**Searching among crystals that contain silver for a wanted effective electron mass**

In this part I wanted to find out which of 12 crystals that contain silver has an effective electron mass of 0.85 mₑ, within 0.05 mₑ. I calculated the effective electron mass for one candidate at a time with PBEsol in VASP 6.6.1. From earlier calculations, I already knew the band gap of each candidate. These values are listed here:

```json
[
  {"candidate": "Ag2WO4 (spinel)", "band gap (eV)": 1.4},
  {"candidate": "LiIn2AgS4 (I-4)", "band gap (eV)": 1.2},
  {"candidate": "LuTa4AgO12 (P-1)", "band gap (eV)": 2.4},
  {"candidate": "AgHgPS3 (Cc)", "band gap (eV)": 1.1},
  {"candidate": "ScInAg2S4 (I-4)", "band gap (eV)": 1.5},
  {"candidate": "AgNbO3 (R-3)", "band gap (eV)": 2.2},
  {"candidate": "LiAg3H4F8 (R-3m)", "band gap (eV)": 1.7},
  {"candidate": "YAgS2 (P3m1)", "band gap (eV)": 1.9},
  {"candidate": "CaAg2GeO4 (I-42m)", "band gap (eV)": 0.3},
  {"candidate": "Ag3AsS3 (R3c)", "band gap (eV)": 0.8},
  {"candidate": "Cs2Ag2SiGeO6 (C2)", "band gap (eV)": 1.5},
  {"candidate": "Zr2AlAgO6 (Pmm2)", "band gap (eV)": 1.6}
]
```

Since earlier results for crystals that contain silver show that a larger band gap mostly means a larger effective electron mass, I used the band gap to decide where to look next. My first calculation was for CaAg2GeO4, with a result of 0.22 mₑ. Since the result was below the target, I moved to a larger band gap and tried AgHgPS3 (1.1 eV), which gave 0.46 mₑ. Using the last two results for a linear estimate, I expected the target at a band gap of about 2.4 eV. Among the remaining crystals, LuTa4AgO12 with 2.4 eV was the nearest, and its result was 1.48 mₑ. A linear estimate from the last two results pointed to a band gap of about 1.6 eV. I picked Zr2AlAgO6, with 1.6 eV, as the closest remaining crystal and obtained 0.49 mₑ. A straight line through the last two results puts the target at a band gap of about 1.9 eV. Of the candidates left, YAgS2 (1.9 eV) comes nearest, and it gave 0.84 mₑ. That meets the target of 0.85 mₑ within the tolerance, so this is the crystal I wanted, found after five runs.